### Finding the biaxial strain in the (0001) plane that gives PbI2 (CdI2 type) the wanted volume per atom

The aim was to find the biaxial strain in the (0001) plane at which PbI2 (CdI2 type) has a volume per atom of 40.81 Å³, to within 0.05 Å³, using PET-OMat-S+D3(BJ) calculations in UPET. Calculations are available only at -2.25, -1.5, -0.75 and 0 %, so the answer is limited to these settings.

A first calculation at 0 % yields 41.79 Å³.
The value so far is too high, and since stretching a crystal usually gives it more volume, the next run moved to −0.75 %, which gave 41.48 Å³.
A linear estimate from the last two runs points to about −2.37 %. We used −2.25 %, as near to this as possible, and found 40.80 Å³.
The result falls within the tolerance, so no further runs are needed. In total the search took three runs.

Taken together, the runs described above are shown in the table below in the sequence in which they were done.

```
strain (%),volume per atom (Å³)
0,41.79
-0.75,41.48
-2.25,40.80
```